Ga3AsP2 (P3m1): locating a target electronic permittivity as a function of pressure

The pressure required for the electronic permittivity of Ga3AsP2 (P3m1) to reach 11.11, within a tolerance of 0.03, is located by a series of PBEsol runs in VASP. Runs could be performed at 2, 4, 6 and 8 GPa only.

At 6 GPa, a value of 10.94 is obtained.

This falls short of the target, and with only one run available the direction of change is unknown. A run at 8 GPa gives 10.81.

A linear estimate from the last two runs places the target near 3.4 GPa, so the closest available setting, 4 GPa, is used next and yields 11.12.

The tolerance is therefore satisfied, and the search was completed after three runs.